Which of 13 crystals of the Cu3Au type had a bulk modulus of 173 GPa, within 10 GPa? We calculated one candidate after another with r2SCAN+rVV10 in the unnamed plane-wave code.

The volume per atom of each candidate was known from earlier calculations:

| candidate | volume per atom (Å³) |
|---|---|
| FeCo3 | 10.945 |
| Mg3Cd | 21.343 |
| FeIr3 | 13.705 |
| LuMg3 | 24.033 |
| TaIr3 | 14.687 |
| HfIr3 | 15.170 |
| Co3W | 11.230 |
| TmMg3 | 25.560 |
| Ag3Au | 16.954 |
| AuPd3 | 15.313 |
| Au3Pd | 16.554 |
| Mg3Al | 20.594 |
| Mg3Sc | 22.755 |

Among crystals of the Cu3Au type, earlier results had shown that the bulk modulus was mostly lower where the volume per atom was larger. We used this to pick candidates.

The search began with HfIr3, at 310 GPa.

The result was above the target, so Mg3Cd came next, at a larger volume per atom of 21.343 Å³. It gave 45 GPa.

The linear estimate pointed to a volume per atom of about 18.361 Å³. Among the remaining candidates, Ag3Au was nearest with 16.954 Å³, and it gave 126 GPa.

Since the result was too low, we chose AuPd3, with a smaller volume per atom of 15.313 Å³. It gave 189 GPa.

From a straight line through the two latest results, the target lay near a volume per atom of 15.730 Å³. We took Au3Pd, at 16.554 Å³, and obtained 173 GPa.

That matched the target of 173 GPa, so the search stopped after five runs.